## The density of states near the Fermi level of crystals that contain tantalum and a search for a target value

The question here is which of 9 crystals that contain tantalum has a density of states near the Fermi level of 1.05 states/eV per atom, within 0.02 states/eV per atom. The density of states near the Fermi level is calculated one candidate at a time with PBEsol in Quantum ESPRESSO 7.5. The following table shows the volume per atom of the candidates, which is known from earlier calculations.

| candidate | volume per atom (Å³) |
|---|---|
| Ta2NbVC3 (R3m) | 11.558 |
| TaAlCu (Cmmm) | 14.642 |
| Ta6SiGe (Pm-3) | 16.529 |
| TaMnSi (P-62m) | 13.306 |
| TiTaNbRu3 (P4mm) | 15.036 |
| Ta2VN3 (P-62m) | 10.644 |
| Ta2Nb2Mo2C3 (C2/m) | 13.193 |
| Ti2TaAl3 (Pmmm) | 15.924 |
| ZrTi2TaN4 (P4mm) | 10.286 |

Previous results for crystals that contain tantalum indicate that the density of states near the Fermi level is mostly higher where the volume per atom is larger. This relation guided the search.

The first calculation is for ZrTi2TaN4 and gives 0.40 states/eV per atom. The result lies below the target, so Ta6SiGe is tried next, as its volume per atom is larger (16.529 Å³). It gives 1.04 states/eV per atom. The result is within the tolerance, which means this crystal is the answer, found after two runs.